### Matching a target formation energy within crystals that contain silicon

To find a formation energy of -2.84 eV/atom within 0.10 eV/atom among 14 crystals that contain silicon, candidates are calculated one at a time with PBE+D3(BJ) in VASP. From earlier calculations, the candidates have the following volumes per atom.

| candidate | structure | volume per atom (Å³) |
|---|---|---|
| HfSiGe2O8 | Pmm2 | 10.92 |
| ZrSiGe2O8 | Pmm2 | 10.94 |
| CaLi2SiO4 | P-3m1 | 10.74 |
| SiPbSb2 | R3m | 34.79 |
| CdSiN2 | P-6m2 | 14.39 |
| SiSnSe4 | P-3m1 | 23.22 |
| ZnSiGe2Te2 | R3m | 26.11 |
| Si3N4 | I-43d | 9.58 |
| SiPbAs2 | P3m1 | 28.33 |
| ZnSiCS | R3m | 15.44 |
| MgSiO3 | R-3 | 8.84 |
| SiGe2Pb3Cl18 | R32 | 30.09 |
| SiPBr | Ima2 | 26.21 |
| Si3GeSnC3 | P3m1 | 13.89 |

Earlier results for crystals that contain silicon show that those with a larger volume per atom mostly have a higher formation energy, which guides the choice.

First, SiGe2Pb3Cl18 is calculated, giving -1.04 eV/atom. Since the result is too high, we turn to a smaller volume per atom and take ZnSiCS (15.44 Å³). It gives 0.26 eV/atom. The result for ZnSiCS moved away from the target, against the rule of thumb, so the volume per atom is not all that counts. The search continues. A smaller volume per atom should lower the result, so MgSiO3 (8.84 Å³) is calculated next, giving -2.84 eV/atom. It is thus the crystal sought, identified after three runs.